Finding a crystal with a set band gap among crystals of space group Cm that contain nitrogen

The aim is to find, among 9 crystals of space group Cm that contain nitrogen, a crystal with a band gap of 2.772 eV, to within 0.060 eV. Each candidate is calculated in turn with PBEsol0 in VASP 6.6.1. Before these calculations, all structures were relaxed with r2SCAN.

Each candidate's mean atomic mass is known in advance. The table gives it.

```
candidate	mean atomic mass (u)
ScAl2Ga2InN6	36.44
YScB4N6	21.76
ScAl4Ga3N8	29.63
YScAl4N6	27.15
ScAlIn2N4	44.70
YScIn2N4	52.44
YScGa4N6	41.40
YScIn4N6	56.43
ScAl2GaIn2N6	40.19
```

For crystals of space group Cm that contain nitrogen, earlier results show mean atomic mass and band gap mostly moving in opposite directions: a higher mean atomic mass usually means a smaller band gap. I pick candidates accordingly.

I start with ScAl2Ga2InN6, which gives 3.893 eV.

The result is above the target. Next is YScIn2N4, whose mean atomic mass is higher at 52.44 u. It gives 2.760 eV.

This is the crystal I was looking for, so the search ends here.